Finding the biaxial strain in the (10-10) plane that gives In4AsP3 (R-3m) a chosen mean nearest-neighbour distance

We want the mean nearest-neighbour distance of In4AsP3 (R-3m) to come to 2.6900 Å, within 0.0010 Å, and ask which biaxial strain in the (10-10) plane achieves this. The answer comes from GFN1-xTB calculations in tblite. Only the settings -2.4, -1.6, -0.8 and 0 % are open to calculation, and no values in between can be tried.

Our first calculation is made at -1.6 %. It gives 2.6768 Å.

So far the value is too low. Physics gives a clear hint here: stretching a crystal usually moves its atoms apart. Following that hint, we move to -0.8 % and obtain 2.6830 Å.

Drawing a straight line through the last two results, we expect the target at roughly +0.10 %. We run at 0 %, the closest available setting, and obtain 2.6896 Å.

The search is finished, since this value is close enough to 2.6900 Å. It took three runs.